Calculations with PBEsol in the unnamed plane-wave code are used, one candidate at a time, to find which of 9 crystals that contain samarium reaches a maximum atomic spin moment of 4.93 μB, allowing 0.03 μB.

For each candidate the volume per atom is already known from earlier calculations, and these values are collected in the following table.

| candidate | volume per atom (Å³) |
|---|---|
| SmYO2F2 (R3m) | 13.4 |
| Ba2SmCu3O7 (Pmmm) | 13.1 |
| SmCoPF (P4/nmm) | 14.7 |
| SmMn2Si2 (I4/mmm) | 15.6 |
| Sm2NbVO8 (I-4) | 12.5 |
| PrSmO3 (P2/m) | 14.2 |
| SmGd (NiAs type) | 32.5 |
| PrSmO3 (P3m1) | 14.3 |
| NdSmZn2 (Heusler) | 23.5 |

Among crystals that contain samarium, a larger volume per atom has generally gone together with a larger maximum atomic spin moment in earlier results, which helps to decide which candidate to try. The crystal PrSmO3 (P3m1) comes first, and its maximum atomic spin moment turns out to be 5.10 μB. That is too high, so a crystal with a smaller volume per atom is chosen next: Ba2SmCu3O7, whose volume per atom is 13.1 Å³. It gives 4.89 μB. A straight line through the last two results puts the target at a volume per atom of about 13.3 Å³. Of the candidates left, SmYO2F2 comes nearest, at 13.4 Å³, and gives 4.92 μB. The value is close enough to the target of 4.93 μB, so the search ends with this crystal.